# Which share of Ni replaced by Cu gives Ni (fcc) the wanted longitudinal speed of sound

The aim was to find the share of Ni replaced by Cu at which the longitudinal speed of sound of Ni (fcc) reached 5.112 km/s, within 0.060 km/s. Calculations with PBEsol in VASP were used. Runs were possible only at 0, 25, 50, 75 and 100 %.

At 50 %, the first run gave 5.589 km/s. The value was above the target. With a single run the direction was unknown, so a second run followed at 100 %, giving 5.122 km/s. The tolerance was met at this point, and the search for 5.112 km/s was complete.